### Tuning the lattice parameter a of AlB6N7 (Fmm2) by varying the pressure

At which pressure does the lattice parameter a of AlB6N7 (Fmm2) come to 6.176 Å, within 0.020 Å? We answered this with PBE+D3(BJ) calculations in VASP 6.6.1. Only 0, 1, 2 and 4 GPa are available as settings for the runs.

Starting at 4 GPa, we obtain 5.978 Å.

It is known that pressure usually shortens the lattice parameters. The result so far was too low, so the next setting was 1 GPa. This gave 6.295 Å.

The linear estimate is 2.1 GPa. The nearest setting we can use is 2 GPa. It gives 6.169 Å.

This is within the tolerance, and the search ends.